Objective: identify which of 10 crystals with the rock-salt structure has a minimum direct gap of 5.52 eV, within 0.20 eV. The minimum direct gap is calculated with HSEsol in VASP 6.6.1, one candidate at a time. The crystal structures were relaxed beforehand with a different method, PBEsol. Known mean atomic mass for all candidates:

```
candidate	mean atomic mass (u)
ZnO	40.7
KCl	37.3
NaH	12.0
MgSe	51.6
KBr	59.5
RbF	52.2
SrTe	107.6
NaCl	29.2
NaF	21.0
TlCl	119.9
```

Among crystals with the rock-salt structure, mean atomic mass and minimum direct gap mostly move in opposite directions in earlier results: a higher mean atomic mass goes with a smaller minimum direct gap. The search uses this. Candidate 1: RbF. Result: 7.76 eV. The last value is too high. Moving to a higher mean atomic mass, the next candidate is TlCl, with 119.9 u. It gives 2.82 eV. To raise the value, a crystal with a lower mean atomic mass is taken: KBr, at 59.5 u. Its result is 5.57 eV. This crystal meets the target of 5.52 eV within tolerance. The search ends after three runs.